**Minimum direct gap among crystals that contain sulfur**

We search 15 crystals that contain sulfur for a minimum direct gap of 1.22 eV, within 0.08 eV. The calculations use r2SCAN in VASP 6.6.1. One candidate is done at a time. The crystal structures were relaxed beforehand with a different method, PBEsol. The mean atomic mass of each candidate is already known:

| candidate | structure | mean atomic mass (u) |
|---|---|---|
| Sn2SeS | Pmn2_1 | 87.11 |
| Zn5Se2S3 | Cm | 58.10 |
| Zn2TeS | P-4m2 | 72.60 |
| WSnS5 | C2 | 66.12 |
| Mg3Cd3SeS5 | P3m1 | 54.12 |
| Cd3Pb2SeS4 | Imm2 | 95.88 |
| Cd2SeS | R3m | 83.96 |
| Ge5Te4S | Cm | 90.56 |
| SnPb4Te3S2 | C2/m | 139.44 |
| Ti3SnS8 | P-4 | 43.23 |
| Bi2Sb2Te3S3 | Cm | 114.05 |
| WS3 | P4/mbm | 70.00 |
| Zn4SnS6 | Cc | 52.05 |
| MgPbS2 | R-3m | 73.91 |
| Zr2SN2 | Immm | 48.50 |

Earlier data on crystals that contain sulfur help here. Those with a higher mean atomic mass tend to have a smaller minimum direct gap. So the mean atomic mass points to the next candidate.

1. First candidate: Bi2Sb2Te3S3, giving 0.21 eV.
2. The value falls short. The choice moves to a lower mean atomic mass: MgPbS2, at 73.91 u. It gives 1.88 eV.
3. A straight line through the last two results puts the target at a mean atomic mass of about 89.77 u. Of the candidates left, Ge5Te4S comes nearest, at 90.56 u. It gives 0.47 eV.
4. Linear estimate from the last two results: a mean atomic mass of about 81.70 u. The nearest remaining candidate is Cd2SeS (83.96 u). Result: 1.18 eV.

The result is within the tolerance. The search ends with this crystal.